For Ni3Pd3Si2Ge (P-6), the biaxial strain in the (0001) plane giving a volume per atom of 13.151 Å³ within 0.005 Å³ is sought by calculation (PBE, VASP). Available settings for the runs: 0, +0.5, +1 and +1.5 %. No other values can be run.

Initial setting +1 %. Result: 13.185 Å³.

Current value: too high. Since stretching a crystal usually gives it more volume, the next setting is +0.5 %. Result: 13.150 Å³.

That meets the target 13.151 Å³ within tolerance. Search stopped after two runs.

By interpolation between the runs, the exact value 13.151 Å³ corresponds to about +0.514 %.